We look for the thickness of a film with (001) faces at which ZrTiO4 (P2/c) has a mean nearest-neighbour distance of 1.9514 Å, within 0.0030 Å, using PBE+U calculations in SIESTA 5.4.2. Calculations are available only at the following settings: 5.1, 7.6, 10.2 and 12.7 Å.

At 12.7 Å, the result is 1.9636 Å. Starting at an extreme setting gave a value above the target. The remaining candidates therefore all lie on one side, and 10.2 Å is tried next. The result is 1.9583 Å. The last step went the right way but not far enough, so 5.1 Å comes next. It gives 1.9127 Å. Since the target falls between the runs at 5.1 Å and 10.2 Å, we try 7.6 Å, between them, and obtain 1.9501 Å. The result is close enough to the target of 1.9514 Å, and the search stops here.

All runs from this section are collected in the following table in the order they were carried out.

| thickness (Å) | mean nearest-neighbour distance (Å) |
|---|---|
| 12.7 | 1.9636 |
| 10.2 | 1.9583 |
| 5.1 | 1.9127 |
| 7.6 | 1.9501 |